For Rh3Si2 (P-3m1), the task is to tune the thickness of a film with (0001) faces until the density of states near the Fermi level is 0.55 states/eV per atom to within 0.01 states/eV per atom. The calculations were done with optB88-vdW in VASP. For the geometries, I used structures that had already been relaxed with PBEsol, a different method. Only 5, 10.1, 15.1 and 20.2 Å are available as settings for the runs, so intermediate values can't be checked directly.

Starting at 15.1 Å, the result is 0.45 states/eV per atom. The value is below the target, but a single run doesn't show the direction. A second run at 20.2 Å gives 0.40 states/eV per atom.

The value moved away from the target, so 5 Å, on the other side, is next. The result is 0.58 states/eV per atom. The target lies between the results at 5 Å and 15.1 Å, so the next run is at 10.1 Å, in between. It gives 0.55 states/eV per atom. That sits within the tolerance of the target, so no further runs are needed. Total: four runs.